## Finding the shear strain between [001] and [110] that gives CaTl (CsCl type) a chosen mean nearest-neighbour distance

The aim is to find the shear strain between [001] and [110] at which CaTl (CsCl type) has a mean nearest-neighbour distance of 3.285 Å, within 0.003 Å. The runs were made with PBE+D3(BJ) in CP2K. Only the settings 0, +1.12, +2.25 and +3.38 % are available for runs.

A first run is made at 0 %. It gives 3.320 Å. The search began at the edge of the available settings, where the result came out too high. This leaves one direction open, and the run with +1.12 % gives 3.302 Å.

A linear estimate from the last two results places the target near +2.2 %, so the next run is at +2.25 %, the closest setting. It gives 3.285 Å. This is within the tolerance of the target, so the search ends after three runs.